**The biaxial strain in the (11-20) plane at which SiSn (R-3m) attains a given density**

The task is to find the biaxial strain in the (11-20) plane that brings the density of SiSn (R-3m) to 4.569 g/cm³, within 0.010 g/cm³, with PBEsol calculations in VASP 6.6.1. No settings other than -1, 0, +1 and +2 % were accessible to the calculations.

The first run, at +1 %, gives 4.471 g/cm³. The result is too low, and because stretching a crystal usually lowers its density, the search moves to 0 %, where the value is 4.537 g/cm³. Since the last step fell short in the right direction, the next run goes on to -1 % and gives 4.602 g/cm³. Neither -1 % nor 0 %, adjacent among the available settings, gives a result within the tolerance, although the target of 4.569 g/cm³ lies between them. The better of the two is 0 %, with 4.537 g/cm³. A straight line through both results meets the target at roughly -0.5 %.

The table below summarizes every run, arranged in the sequence in which it was performed.

| strain (%) | density (g/cm³) |
|---|---|
| 1 | 4.471 |
| 0 | 4.537 |
| -1 | 4.602 |